# Selection among crystals of 5 elements by effective hole mass

Among 11 crystals of 5 elements, we seek one with an effective hole mass of 0.77 mₑ within 0.10 mₑ. The effective hole mass is calculated for one candidate at a time with PBEsol in VASP 6.6.1.

Earlier calculations provide the band gap for every candidate, as summarised in the following table.

| candidate | band gap (eV) |
|---|---|
| ScAlGaInAs4 (Pm) | 0.58 |
| Al8SbAs4PN2 (Fmm2) | 0.45 |
| BaGaBO3F2 (P6_3/m) | 5.21 |
| K2Zr2Au2PN3 (Fmm2) | 0.42 |
| ZrHfSn2Pb4O12 (Amm2) | 2.32 |
| NaLiLa2Sn4O12 (Pm) | 2.27 |
| AlGa2Cd3As3Se3 (Cm) | 0.47 |
| Na6AsPSe4S4 (P1) | 0.98 |
| Rb2Ti2Ag2PN3 (Fmm2) | 0.45 |
| Ga2CuPSeS (C222_1) | 0.34 |
| Al5In3Sb2As2P4 (Cm) | 0.54 |

For crystals of 5 elements, prior data suggest that the band gap and the effective hole mass rise together: a larger band gap mostly coincides with a larger effective hole mass. This relation is used to guide the search.

The first candidate is Al5In3Sb2As2P4, with a calculated effective hole mass of 0.20 mₑ. This result is too low, so a crystal with a larger band gap is chosen next: Na6AsPSe4S4, with a band gap of 0.98 eV. It gives 0.83 mₑ. This identifies the crystal sought, and no further candidates need to be examined.